Which pressure brings the lattice parameter a of ZrTi2GeO8 (Cm) to 10.5837 Å, give or take 0.0100 Å? Runs with PBEsol in VASP settle it. The available runs cover 0, 2.5, 5 and 10 GPa and nothing in between.

At 0 GPa, the first calculation yields 10.6501 Å.
The value so far is too high. Since pressure usually shortens the lattice parameters, the next setting to try is 2.5 GPa, which gives 10.5843 Å.
With the target reached within the tolerance, no further runs are needed. In total the search took two runs.